We seek the biaxial strain in the (001) plane at which CsLiSnN2 (P-4m2) has a mean nearest-neighbour distance of 2.3060 Å. A deviation of 0.0006 Å is accepted. The mean nearest-neighbour distance is calculated with PBEsol, using VASP. The choice of setting is limited. A run can be made at -0.5, 0, +0.5 and +1 % only.

At 0 %, the starting point, the value is 2.2989 Å. The current value is too low. We recall that stretching a crystal usually moves its atoms apart. This points to +0.5 % as the next setting, and the calculation gives 2.3026 Å. The last two runs define a straight line. It meets the target at roughly +0.96 %. The closest setting available is +1 %, with a result of 2.3064 Å. This lies within the tolerance of the target, so the search ends.

The runs described so far are gathered in the table below, in their original order.

\begin{tabular}{lr}
\hline
strain (\%) & mean nearest-neighbour distance (Å) \\
\hline
0 & 2.2989 \\
0.5 & 2.3026 \\
1 & 2.3064 \\
\hline
\end{tabular}